# Finding a match for a given substitution energy in scandium-doped crystals that contain silicon

Which of these 10 scandium-doped crystals that contain silicon has a substitution energy of 0.563 eV, within 0.050 eV? We calculate the substitution energy one candidate at a time, using PBE in VASP.

The candidates and their distance to the site's neighbours, as found in earlier calculations, are as follows.

| candidate | crystal structure | defect | mean distance to neighbours (Å) |
|---|---|---|---|
| Y3SiBrN4 | P-43m | Sc-doped, cell of 36 atoms | 2.42 |
| Ta2Si | I4/mcm | Sc-doped, cell of 24 atoms | 3.05 |
| TiCoNiSi3 | R3m | Sc-doped, −1% biaxial strain in the (0001) plane, cell of 24 atoms | 2.66 |
| TiSi | Cmmm | Sc-doped, cell of 32 atoms | 2.82 |
| TiSiC2 | P3m1 | Sc-doped, cell of 36 atoms | 2.19 |
| HfSiO4 | Cmmm | Sc-doped, cell of 24 atoms | 2.09 |
| HfTi3Si4 | Pm | Sc-doped, cell of 32 atoms | 2.70 |
| TiTa2WSi4 | Pmm2 | Sc-doped, cell of 32 atoms | 2.84 |
| ZrTiSi4 | F222 | Sc-doped, cell of 36 atoms | 2.76 |
| ZrSiC2 | P3m1 | Sc-doped, cell of 32 atoms | 2.17 |

In earlier results for scandium-doped crystals that contain silicon, distance to the site's neighbours and substitution energy mostly move in opposite directions. A larger distance to the site's neighbours points to a lower substitution energy. The next candidate is picked on that basis.

The first run is on Sc-doped Ta2Si. It gives -0.003 eV.

Below target. Next candidate: Sc-doped ZrTiSi4, whose distance to the site's neighbours is smaller at 2.76 Å. Result: 0.585 eV.

This is the crystal that was looked for. The search ends after two runs.